## Matching a maximum zone-centre phonon frequency without LO shift within crystals of four elements

The goal is to find, among 13 crystals of four elements, one with a maximum zone-centre phonon frequency without LO shift of 295.6 cm⁻¹ ± 20.0 cm⁻¹. Each candidate is calculated with MACE-MPA-0+D3(BJ) in MACE 0.3.16. For each candidate, the bulk modulus is already known from previous calculations:

```
candidate    structure  bulk modulus (GPa)
HfTiPb2O6         Amm2               126.6
Al4Ga2As3P3         Pm                89.8
La2YCu3O6         C2/m               109.6
InCdSbS            R3m                47.5
MgCd2Te2Se          Cm                41.5
ZrGe2SnO6          R3m               107.9
NaTaSO2         P4/mmm               142.3
Ga4TeSeS2           Cm                32.5
Y2Sc2AlN5         R-3m               189.0
HfTiAs2Br2          Pm                30.6
BaHfAs2O8        P-3m1                64.9
LaYAl2O6         P-3m1               153.8
TiPbSeO2        P4/mmm               108.4
```

For crystals of four elements, earlier results link a higher bulk modulus to a higher maximum zone-centre phonon frequency without LO shift in most cases. This trend guides which candidate is tried next.

The search begins with NaTaSO2, whose maximum zone-centre phonon frequency without LO shift is 496.8 cm⁻¹. Above the target, so the search turns to a lower bulk modulus. ZrGe2SnO6, at 107.9 GPa, yields 714.5 cm⁻¹. The result for ZrGe2SnO6 moved away from the target, against the rule of thumb, so the bulk modulus is not all that counts. Since the value is too high, we choose HfTiAs2Br2, whose bulk modulus is lower at 30.6 GPa. The result is 232.6 cm⁻¹. Joining the last two results by a straight line gives a bulk modulus of about 40.7 GPa. MgCd2Te2Se, with 41.5 GPa, is nearest among those left and yields 275.8 cm⁻¹. This crystal matches the target of 295.6 cm⁻¹, and the search ends after four runs.